The task is to find, among 10 crystals that contain silicon, a crystal whose minimum direct gap is 5.74 eV within 0.20 eV. Each candidate is calculated in turn with PBE, using VASP. It should be borne in mind that the atomic positions and cell shapes come from a prior relaxation with PBEsol. We start from the following table, which gives the known mean atomic mass of each candidate.

| candidate | structure | mean atomic mass (u) |
|---|---|---|
| HfSi2O6 | C222 | 36.74 |
| Si2GePbO8 | C2 | 38.67 |
| FeSi | P2_13 | 41.97 |
| ZrHf2Si3N8 | P1 | 46.04 |
| SiGe4 | Imma | 63.72 |
| Si9Ge5 | R3m | 43.99 |
| SiO2 | C222_1 | 20.03 |
| Ru4SiGe3 | R3 | 81.28 |
| ZnSiN2 | P3m1 | 30.37 |
| TiSiO4 | Cmmm | 23.32 |

Earlier results for crystals that contain silicon show that those with a higher mean atomic mass mostly have a smaller minimum direct gap. We use this to guide the choice. For the first candidate, Si9Ge5, we obtain a minimum direct gap of 1.08 eV. The target has not been reached, and so the next choice is SiO2, with a lower mean atomic mass (20.03 u). This gives 5.63 eV. This is the crystal that meets the target of 5.74 eV, and we stop after two runs.